**Minimum direct gap across crystals of three elements: search for a target value**

The goal is a minimum direct gap of 6.869 eV, with a tolerance of 0.200 eV. We go through 12 crystals of three elements one at a time and calculate the minimum direct gap with rVV10 in VASP 6.6.1.

For all candidates, the mean atomic mass is available beforehand, as listed below.

| candidate | mean atomic mass (u) |
|---|---|
| H3CCl (P2_1/c) | 10.1 |
| MgGeO2 (P4/nmm) | 32.2 |
| ZnPbO2 (Pmma) | 76.1 |
| V2MoO8 (Cm) | 29.6 |
| H3SeC4 (P2_1/c) | 16.3 |
| W2TeS3 (P3m1) | 98.6 |
| SiSeS (P3m1) | 46.4 |
| LiAsO3 (R3m) | 26.0 |
| H3CF (P2_1/c) | 6.8 |
| H3CBr (P2_1/c) | 19.0 |
| ZnPbTe2 (P3m1) | 131.9 |
| ZrSeS (Cm) | 67.4 |

For crystals of three elements, earlier results indicate that the mean atomic mass and the minimum direct gap mostly move in opposite directions. The search therefore picks candidates by their mean atomic mass. For the first candidate, LiAsO3, the calculation yields a minimum direct gap of 0.760 eV. The result lies below the target. We move to a lower mean atomic mass and take H3CF (6.8 u), which yields 6.754 eV. This crystal matches the target of 6.869 eV, so no further candidate is needed.